Finding the strain along [0001] under uniaxial stress that gives AlAgO2 (R-3m) a chosen band gap

Using PBEsol in VASP 6.6.1, we look for the strain along [0001] under uniaxial stress that brings the band gap of AlAgO2 (R-3m) to 1.76 eV, within 0.02 eV. Here the calculation accepts only a few settings, namely -3.6, -2.4, -1.2 and 0 %.

At 0 %, our first run yields 1.52 eV. Our first choice is the setting at one end of the range, and the result is too low. Only one side is left to search. We continue with −2.4 %, which gives 1.76 eV. This result meets the target within the tolerance, and the search ends.